For Ti2C (Fd-3m), the density should be 4.580 g/cm³, within 0.007 g/cm³. Which biaxial strain in the (001) plane gives this? PBE calculations in Quantum ESPRESSO are used to find out. The choice of setting is limited to -3, -2, -1 and 0 %.

The first run is at -2 %. It gives 4.530 g/cm³.

The value so far is too low. We know that stretching a crystal usually lowers its density. So the next setting is -3 %. It gives 4.576 g/cm³. This is within the tolerance. The search ends.